**Target mean nearest-neighbour distance among crystals that contain silicon**

The aim was to find which of 13 crystals that contain silicon had a mean nearest-neighbour distance of 2.6740 Å, within 0.0400 Å. The mean nearest-neighbour distance was calculated for one candidate at a time with RPBE in GPAW 26.7.0.

For all candidates the mean atomic mass was known in advance:

| candidate | mean atomic mass (u) |
|---|---|
| SiC (P6_3mc) | 20.0 |
| NiSi (Pmmn) | 43.4 |
| CaSi2 (CdI2 type) | 32.1 |
| SiGe3O8 (Cmmm) | 31.2 |
| Si6SnPb (R3m) | 61.8 |
| Si3Ge5 (P-43m) | 55.9 |
| TiSi2O6 (C222) | 22.2 |
| Si2GeSnO8 (Cmm2) | 31.3 |
| LaIrSi3 (I4mm) | 83.1 |
| SiSn (zinc blende) | 73.4 |
| SiGe (P-6m2) | 50.4 |
| SnSiO4 (F-43m) | 35.1 |
| SiGe (wurtzite) | 50.4 |

The choice was guided by earlier results for crystals that contain silicon, in which a higher mean atomic mass mostly went with a larger mean nearest-neighbour distance. The first candidate was Si2GeSnO8, with a mean nearest-neighbour distance of 1.8421 Å. Since the value fell short of the target, SiSn, with its higher mean atomic mass of 73.4 u, was taken next, giving 2.6481 Å. The crystal sought had been found, after two runs.